Among 11 crystals that contain boron, we searched for one with a bulk modulus of 130.3 GPa, within 8.0 GPa, calculating the bulk modulus with PBEsol in Quantum ESPRESSO for one candidate at a time.

The formation energy of each candidate, known from earlier calculations, is listed below.

\begin{tabular}{lrr}
\hline
candidate & structure & formation energy (eV/atom) \\
\hline
AlGaB2N4 & R3m & -0.83 \\
AlBSbP & P3m1 & -0.06 \\
B2PN & Cm & -0.39 \\
AlBAs2 & P3m1 & 0.02 \\
AlB3AsP3 & P3m1 & -0.17 \\
B2SeC & I-42d & 0.03 \\
Al3B2As3P2 & R3m & -0.13 \\
B2PN & P3m1 & -0.34 \\
CsKB6H6 & F-43m & -0.29 \\
NbB2 & P6/mmm & -0.79 \\
Al2GaBSb4 & Pmm2 & 0.12 \\
\hline
\end{tabular}

Earlier results for crystals that contain boron showed that those with a higher formation energy mostly had a lower bulk modulus. This trend guided the choice of candidates.

1. The calculation for Al2GaBSb4, the first candidate, yielded 61.8 GPa.
2. This result was too low, so a crystal with a lower formation energy was taken next: Al3B2As3P2, with −0.13 eV/atom, gave 92.0 GPa.
3. A linear estimate based on the last two results gave a formation energy of about −0.45 eV/atom. The candidate B2PN (Cm), with −0.39 eV/atom, was closest and resulted in 228.5 GPa.
4. Drawing a straight line through the last two results gave an estimated formation energy of about −0.20 eV/atom. The closest remaining candidate was AlB3AsP3, with −0.17 eV/atom, which gave 125.5 GPa.

The search among crystals ended here, as this candidate matched the target within the tolerance.